### Finding the pressure that gives Cd4Te3Se (R3m) a chosen band gap

This search asks which pressure gives Cd4Te3Se (R3m) a band gap of 0.39 eV, with a tolerance of 0.01 eV. The answer comes from a series of calculations with PBE in VASP 6.6.1. Only 0, 2, 4 and 6 GPa are available as settings for the runs, and any answer must be chosen from among them.

The first run is made at 0 GPa and gives a value of 0.30 eV. Since the first run sat at the edge of the available settings and its value was too low, all remaining candidates lie on one side. Of these, 2 GPa comes next, and it gives 0.38 eV. The result lies within the tolerance, which means the search is finished. Reaching 0.39 eV took two runs.